## Selecting from crystals that contain tin by volume per atom

This search covers 16 crystals that contain tin. It seeks a volume per atom of 27.40 Å³ (tolerance 0.80 Å³) and calculates it with PBE+D4 in VASP for one candidate at a time.

Known mean atomic masses of the candidates:

```
candidate    structure  mean atomic mass (u)
SnO             Pmn2_1                    67
TiSn         rock salt                    83
SnSe         rock salt                    99
SnSe2        CdI2 type                    92
SnO2          fluorite                    50
SnSe            P4/nmm                    99
SnO2              R-3m                    50
SnTe         rock salt                   123
SnCl          wurtzite                    77
SnS2         CdI2 type                    61
SnSe              Cmcm                    99
SnSe              Pnma                    99
SnSe       zinc blende                    99
SnO          rock salt                    67
SnO2              Pa-3                    50
SnO2            rutile                    50
```

The choice is guided by earlier results for crystals that contain tin: where the mean atomic mass is higher, the volume per atom is mostly larger as well. The search starts with SnO2 (rutile), which gives 12.36 Å³. That is too low, so a crystal with a higher mean atomic mass is next: SnSe2, at 92 u. It gives 25.56 Å³. The result falls short, so the search moves to a higher mean atomic mass: SnSe (rock salt) (99 u) yields 26.61 Å³. With this result the search is complete: this crystal meets 27.40 Å³.